For Si4Ge5Sn (Cm), the strain along [001] under uniaxial stress is sought that gives a minimum direct gap of 0.50 eV to within 0.01 eV. Each setting is evaluated with LDA in CP2K 2026.2. Structural relaxation preceded the calculations and was carried out with r2SCAN. Runs can be carried out at -3, -2, -1 and 0 %, and at no other settings.

At 0 %, the initial calculation yields 0.60 eV. Because the opening run at the extreme end of the range already produced a value above the target, the search could move in one direction only. At -1 % the result was 0.57 eV. The last two runs, joined by a straight line, point to roughly -3.3 %. Since -3 % is the nearest setting available, it is calculated next and gives 0.43 eV. Drawing a straight line through the two most recent results puts the target near -2.0 %. The closest setting that can be used, -2 %, yields 0.50 eV. Since the target of 0.50 eV is met within the tolerance, the search stops here.